Which of 14 crystals that contain phosphorus has a minimum direct gap of 1.069 eV, within 0.050 eV? We calculate the minimum direct gap one candidate at a time with PBEsol+D3 in GPAW 26.7.0.

Earlier calculations give the formation energy of each candidate, listed below.

| candidate | structure | formation energy (eV/atom) |
|---|---|---|
| CsNa2P | Heusler | -0.23 |
| AlIn2Sb2P | I-4m2 | -0.11 |
| Ga3As2P | I-4m2 | -0.33 |
| Ga2PBr | R3m | -0.30 |
| In2BAsP2 | Imm2 | -0.10 |
| CdGeP2 | I-42d | -0.13 |
| Al6AsP5 | P3m1 | -0.54 |
| Al3AsP2 | P3m1 | -0.52 |
| Ga3AsP2 | P3m1 | -0.36 |
| Ga6AsP5 | P3m1 | -0.36 |
| GaB2PN2 | I-4m2 | -0.40 |
| KZnP | P6_3/mmc | -0.46 |
| CdSiP2 | I-42d | -0.24 |
| AlGaAsP | R3m | -0.41 |

Earlier results for crystals that contain phosphorus show that those with a higher formation energy mostly have a smaller minimum direct gap. We use this to guide the choice. First up is Al3AsP2. Its minimum direct gap is 2.388 eV. We need to come down, so we try a higher formation energy: CdGeP2 at -0.13 eV/atom, which gives 0.946 eV. Too low. We move to CsNa2P, whose formation energy is lower at -0.23 eV/atom, and get 1.051 eV. This is close enough, so the search ends with this crystal after three runs.